### Selecting among point defects in crystals that contain oxygen a crystal with a chosen maximum atomic orbital moment

In this example we ask which of 14 point defects in crystals that contain oxygen has a maximum atomic orbital moment of 0.145 μB, within 0.006 μB. The maximum atomic orbital moment is calculated for one candidate at a time, using PBEsol+SOC in VASP. The geometry of each crystal was fixed in advance by a relaxation with HSE06. Earlier calculations have already given the maximum atomic spin moment of every candidate. These values are collected in the following table.

| candidate | crystal structure | defect | max. spin moment of an atom (μB) |
|---|---|---|---|
| SnO2 | P4_2/mnm | As-doped, cell of 24 atoms | 0.346 |
| BaLa2PdO5 | P4/mbm | Fe-doped, cell of 36 atoms | 1.917 |
| LiTaO3 | R3c | 25% Ga | 0.522 |
| PbTiO3 | P4mm | 25% V | 0.889 |
| Y2Si2O7 | C2/m | B-doped, cell of 33 atoms | 0.529 |
| Si3Bi2O9 | P6_3/m | Ti-doped, cell of 28 atoms | 0.793 |
| SrTiO3 | I4/mcm | Si-doped, cell of 40 atoms | 0.453 |
| KPH2O4 | Fdd2 | Si-doped, cell of 32 atoms | 0.374 |
| LaVO4 | P2_1/c | Hf-doped, cell of 24 atoms | 0.497 |
| LiH3C3N3ClO3 | R3m | S-doped, cell of 56 atoms | 0.502 |
| V2O5 | C2/c | 10% N | 0.557 |
| MgO2 | Pa-3 | Bi-doped, cell of 48 atoms | 0.388 |
| Ni2SiO4 | spinel | Pt-doped, cell of 28 atoms | 1.555 |
| TiO2 | P4_2/mnm | Cr-doped, cell of 24 atoms | 1.890 |

It helps to know a trend seen in earlier results for point defects in crystals that contain oxygen: a larger maximum atomic spin moment usually comes with a larger maximum atomic orbital moment. We rely on this trend when picking candidates.

We begin with As-doped SnO2. Its maximum atomic orbital moment comes out as 0.006 μB. Because this is too low, the next run is for Pt-doped Ni2SiO4, a crystal with a larger maximum atomic spin moment (1.555 μB). It yields 0.147 μB. With this result we have found the crystal we were looking for, and no further candidates need to be examined.